This search went through 13 crystals that contain germanium to find one with a minimum direct gap of 2.27 eV, within 0.20 eV, with the minimum direct gap obtained for each candidate in turn from HSEsol calculations in the unnamed code. The calculations started from crystal structures that had been relaxed with PBEsol. The table below gives the mean atomic mass of every candidate, which was known beforehand.

```json
[
  {"candidate": "Si2GeO6 (C222)", "mean atomic mass (u)": 25},
  {"candidate": "Si3Ge (R3m)", "mean atomic mass (u)": 39},
  {"candidate": "Ge4Te2SeS (P2/m)", "mean atomic mass (u)": 82},
  {"candidate": "Sc2GeTe3Se (Imm2)", "mean atomic mass (u)": 89},
  {"candidate": "ZrHf2GeO8 (Pmm2)", "mean atomic mass (u)": 54},
  {"candidate": "HfGeO4 (C2/m)", "mean atomic mass (u)": 53},
  {"candidate": "SiGe2SnO8 (Cmm2)", "mean atomic mass (u)": 35},
  {"candidate": "GeO2 (Pbcn)", "mean atomic mass (u)": 35},
  {"candidate": "GeSe4C (C2/m)", "mean atomic mass (u)": 67},
  {"candidate": "MgTiGeO5 (Amm2)", "mean atomic mass (u)": 28},
  {"candidate": "Ge2CO6 (C2)", "mean atomic mass (u)": 28},
  {"candidate": "Zr3Ge3N8 (Imm2)", "mean atomic mass (u)": 43},
  {"candidate": "SiGeN2O (P2_1)", "mean atomic mass (u)": 29}
]
```

We used a trend seen in earlier results for crystals that contain germanium: a higher mean atomic mass mostly went with a smaller minimum direct gap. The calculation for the first candidate, Ge2CO6, gave 5.73 eV. The result was above the target, and we moved to a higher mean atomic mass with GeSe4C (67 u), which gave 1.04 eV. Drawing a straight line through the last two results gave a mean atomic mass of about 57 u for the target. We chose ZrHf2GeO8, whose mean atomic mass of 54 u was nearest among those left, and obtained 2.43 eV. With this result close enough to 2.27 eV, the search among the crystals was complete.